We screened 10 crystals of space group Pm that contain sulfur for a density of 3.88 g/cm³, within 0.08 g/cm³, by calculating one candidate at a time with r2SCAN in the unnamed code.

The previously known mean atomic mass of the candidates is tabulated below.

```
candidate     mean atomic mass (u)
Mg2ZnCdS4                       44
MgMnCu4Si2S8                    40
Ag5PS4ICl                       72
Zr2BiAs3S12                     56
Sb4Te4SeS                      111
Mg2Cd2TeS3                      62
Ga4SeS3                         57
Cu4BiSb3S8                      68
LiSbSeS                         60
InCuSeS                         72
```

Earlier results for crystals of space group Pm that contain sulfur showed that those with a higher mean atomic mass mostly had a higher density. This trend guided the choice of candidates.

The calculation for Mg2ZnCdS4, the first candidate, yielded 3.27 g/cm³. To raise the result, we selected Zr2BiAs3S12, whose mean atomic mass of 56 u was higher, and obtained 3.14 g/cm³. The value for Zr2BiAs3S12 did not follow the rule of thumb and lay further from the target. The mean atomic mass alone thus did not decide the outcome, and the search proceeded. As the result was too low, Ag5PS4ICl followed, with a higher mean atomic mass of 72 u. It gave 5.21 g/cm³. A linear estimate from the last two results indicated a mean atomic mass of about 62 u. The nearest remaining candidate, Mg2Cd2TeS3 (62 u), yielded 3.91 g/cm³. This value fell within the tolerance, so the crystal was accepted and the search was concluded.